Which of 10 crystals of space group R-3m has a maximum zone-centre phonon frequency without LO shift of 149 cm⁻¹, within 20 cm⁻¹? We calculate the maximum zone-centre phonon frequency without LO shift for one candidate at a time with optB88-vdW in CP2K. Earlier calculations provide the bulk modulus for all candidates, as listed here.

| candidate | bulk modulus (GPa) |
|---|---|
| HgPbTe2 | 40 |
| GeSnN2 | 128 |
| As2Te2Se | 35 |
| LiAlS2 | 64 |
| CsBiS2 | 40 |
| ZrGeN2 | 154 |
| HfGeN2 | 160 |
| CsLaTe2 | 28 |
| LaTlTe2 | 31 |
| LaTlS2 | 44 |

Among crystals of space group R-3m, a higher bulk modulus mostly goes with a higher maximum zone-centre phonon frequency without LO shift. Earlier results show this, and the search uses it.

The search begins with LaTlS2, which gives 240 cm⁻¹.

The result is above the target. Next is CsLaTe2, whose bulk modulus is lower, at 28 GPa. It gives 141 cm⁻¹.

This is the crystal the search looked for.